Runs with PBE in Quantum ESPRESSO determine at which biaxial strain in the (0001) plane the density of YAl2InO6 (R32) comes to 5.95 g/cm³, within 0.01 g/cm³. No settings other than -3, -2, -1 and 0 % are available for runs.

Starting at -1 % gives 5.78 g/cm³. The current value is too low. It is known that stretching a crystal usually lowers its density. The next setting is therefore -3 %, giving 5.95 g/cm³. That is close enough to the target, so the search stops here.